The task is to find, among 8 crystals of space group P4/mbm, a crystal whose maximum zone-centre phonon frequency without LO shift is 709 cm⁻¹ within 20 cm⁻¹. We use PBE in the unnamed plane-wave code and calculate one candidate after the other. We start from the mean nearest-neighbour distance of each candidate, which earlier calculations provide. The values are collected below.

<table>
<tr><th>candidate</th><th>mean nearest-neighbour distance (Å)</th></tr>
<tr><td>Ca3Ag2</td><td>3.1209</td></tr>
<tr><td>Zr2CrB2</td><td>2.2431</td></tr>
<tr><td>ScAlO3</td><td>1.9290</td></tr>
<tr><td>Ca3In2</td><td>3.2707</td></tr>
<tr><td>Rb2BrF</td><td>2.9653</td></tr>
<tr><td>Ca3Hg2</td><td>3.2492</td></tr>
<tr><td>Ca3Mg2</td><td>3.3415</td></tr>
<tr><td>Ti2CrB2</td><td>2.1239</td></tr>
</table>

We pick candidates with one trend in mind. In earlier results for crystals of space group P4/mbm, a larger mean nearest-neighbour distance mostly came with a lower maximum zone-centre phonon frequency without LO shift.

The first candidate is Ca3Hg2, and its maximum zone-centre phonon frequency without LO shift comes out as 161 cm⁻¹. We need a higher result, which points to a smaller mean nearest-neighbour distance. Zr2CrB2, with 2.2431 Å, gives 660 cm⁻¹. The last two results, joined by a straight line, point to a mean nearest-neighbour distance of about 2.1443 Å. Among those left, Ti2CrB2 is closest at 2.1239 Å. It gives 717 cm⁻¹. This is within the tolerance, so this crystal is the one we were looking for.